# A target minimum direct gap among crystals of four elements

The runs below search 12 crystals of four elements for one with a minimum direct gap of 1.8 eV, within 0.1 eV. Candidates are taken in turn, and each is calculated with HSE06 in VASP 6.6.1. The geometries come from an earlier relaxation with PBEsol and were kept as they were for the present calculations. Before any calculation of the target property, the mean atomic mass of every candidate was already available, as listed below.

```
candidate	mean atomic mass (u)
BaCaHf2O6 (Pm)	63.0
Mg5ZnSeS5 (P2)	35.5
Sc2GeTe3Se (Imm2)	89.2
TiCdAsP (R3m)	66.5
GeSnTeS (R3m)	87.8
MgPb2Se2S (Cmc2_1)	104.8
CaTi2SnO6 (Pmm2)	35.1
ScCuW2O8 (P2)	50.3
SrTi2PbO6 (P4/mmm)	48.7
Al2GaSb2As (I-4m2)	73.7
KSr2AsCl2 (P-6m2)	60.0
K4ScTaCl12 (R-3m)	44.9
```

For crystals of four elements, earlier results show that the mean atomic mass and the minimum direct gap mostly move in opposite directions, with a higher mean atomic mass usually meaning a smaller minimum direct gap. This pattern guided which candidates were tried.

Calculating SrTi2PbO6 first yields a minimum direct gap of 3.4 eV.

Since the value lies above the target, the search moves to a higher mean atomic mass and takes Al2GaSb2As (73.7 u), which yields 1.2 eV.

A linear estimate from the last two results suggests a mean atomic mass of about 66.9 u. Among the crystals not yet calculated, TiCdAsP is the closest, at 66.5 u, and its result is 1.8 eV.

This crystal is therefore the one the search was looking for, found after three runs.